Runs at different values of the pressure were performed with LDA in ABINIT in order to bring the band gap of S (R-3) to 2.08 eV, within 0.03 eV. The geometries were not relaxed in these calculations but had been optimized earlier with HSE06+D3. Runs are possible at 0, 2, 4 and 8 GPa only, and no other settings were considered.

The search is started at 8 GPa, which yields 1.43 eV.

With the first run placed at the extreme setting and its value too low, all remaining candidates lay on one side. Of these, 4 GPa was calculated next and yielded 1.67 eV.

The target has not yet been reached in the direction taken, and the search is continued at 0 GPa, where 2.07 eV is obtained.

This is within the tolerance of the target, 2.08 eV, and the search was ended after three runs.